At what thickness of a hydrogen-capped film with (001) faces would the band gap of Ge (diamond) reach 1.8 eV, within 0.1 eV? Calculations with HSEsol in the unnamed plane-wave code were used to find out. The atomic positions and cells came from an earlier relaxation with PBE. Only a fixed set of settings was available for the simulations: 4.3, 5.8, 7.2 and 8.6 Å.

A first calculation at 5.8 Å yielded 2.5 eV. The first value was too high. Without knowing which way to move, we ran a second calculation at 7.2 Å, which gave 2.1 eV.

That step went the right way but not far enough, so the next run was at 8.6 Å, further on. It gave 1.8 eV. That was close enough to 1.8 eV, and the search ended after three runs.